**Searching crystals of three elements for a target mean nearest-neighbour distance**

Target: a mean nearest-neighbour distance of 2.314 Å, within 0.040 Å, from a pool of 13 crystals of three elements. Each run covers one candidate, using PBEsol in the unnamed plane-wave code. The table below lists the mean atomic mass of each candidate, which is already known.

| candidate | mean atomic mass (u) |
|---|---|
| Si3Ge3Sn2 (Pc) | 67 |
| CdSO4 (Pmn2_1) | 35 |
| CaMg4Sc (F-43m) | 30 |
| YVO4 (I4_1/a) | 34 |
| TiTaSi (P3m1) | 86 |
| KBeN (Cmce) | 21 |
| MgSiN2 (R-3m) | 20 |
| MgAuBi (P4/nmm) | 143 |
| Co2PtSi6 (P-3m1) | 53 |
| Si4Ge7Sn (Cm) | 62 |
| Si2Se3S (Fmm2) | 54 |
| YTaN2 (P6_3/mmc) | 74 |
| GaRh3Ge2 (P6/mmm) | 87 |

Guiding the search is a trend seen earlier in crystals of three elements, whose members with a higher mean atomic mass mostly show a larger mean nearest-neighbour distance.

1. For Si3Ge3Sn2, the first candidate, the result is 2.451 Å.
2. With the result too high, we turn to Si2Se3S, which has a lower mean atomic mass (54 u). Result: 2.431 Å.
3. The value lies above the target. Next is Co2PtSi6, whose mean atomic mass of 53 u is lower, and it gives 2.291 Å.

This crystal is the one sought, so the search ends after three runs.